I search for the share of Al replaced by Sn at which the distance to the site's neighbours of AlCu (C2/m) comes to 2.8416 Å, accepting a deviation of 0.0040 Å. Each run is a SevenNet-0 calculation in SevenNet. The settings available to me are 0, 6.67, 10 and 20 %, and nothing in between.

A first run at 20 % yields 2.8512 Å.

Starting from the extreme setting gave a value that is too high, so I move inward to 6.67 %. The result is 2.8255 Å.

The target lies between the results at 6.67 % and 20 %, so I try 10 %, which lies between them. It gives 2.8409 Å.

This satisfies the tolerance, so no further run is needed.

The table below lists every run I made, in the order I made them.

| share replaced (%) | mean distance to neighbours (Å) |
|---|---|
| 20 | 2.8512 |
| 6.67 | 2.8255 |
| 10 | 2.8409 |